## Exercise: setting the strain normal to the plane of TaReMo2P4 (Pmm2) by changing the biaxial strain in the (001) plane

In this exercise, we look for the biaxial strain in the (001) plane at which TaReMo2P4 (Pmm2) has a strain normal to the plane of 1.80 %, to within 0.20 %. The calculations use PET-MAD-S 1.6 in UPET 0.3.1. You can only run the calculation at the following settings: -2, -1, +1 and +2 %.

Starting at −1 %, we obtain 0.84 %. At this point the result is too low, and a crystal that is stretched in a plane usually gets thinner across it. The search therefore continues with −2 %, which yields 1.68 %. We are within the tolerance now, so the search stops here after two runs.